# Finding a crystal with the wanted minimum direct gap among crystals that contain zinc

This page follows a search among 11 crystals that contain zinc for a minimum direct gap of 2.4 eV, within 0.1 eV. Each candidate gets its own HSE06@PBE calculation in GPAW. All structures come from a prior relaxation with PBEsol.

We start from the mean atomic mass, already known for all candidates:

| candidate | structure | mean atomic mass (u) |
|---|---|---|
| K4ZnAsP | R3m | 47 |
| Zn2CdSeS2 | I-4m2 | 64 |
| MgZnTe2O8 | P2 | 39 |
| ZnCd2Te3 | P3m1 | 112 |
| ZnBe3SO3 | Pm | 22 |
| Mg3Zn5O8 | Pm | 33 |
| MgZnO2 | P-4m2 | 30 |
| MgZnO2 | C2 | 30 |
| K2ZnO2 | Immm | 35 |
| MgHf2ZnO6 | R3 | 54 |
| Zn2CdSe3 | P3m1 | 80 |

For crystals that contain zinc, earlier results link a higher mean atomic mass to a smaller minimum direct gap in most cases, and we pick candidates accordingly.

We begin with MgZnO2 (C2) and obtain a minimum direct gap of 3.7 eV. Since the value is too high, we try MgHf2ZnO6, which has a higher mean atomic mass (54 u). It gives 6.4 eV. MgHf2ZnO6 moves the result away from the target, which shows the limits of the mean atomic mass as a guide. Since the value is too high, we try ZnCd2Te3, which has a higher mean atomic mass (112 u). It gives 1.5 eV. We need a higher result, so we take Zn2CdSe3, with a lower mean atomic mass of 80 u. The calculation gives 1.7 eV. Too low, so we pick Zn2CdSeS2, with a lower mean atomic mass of 64 u, and get 2.4 eV. So this crystal is the one we look for, found after five runs.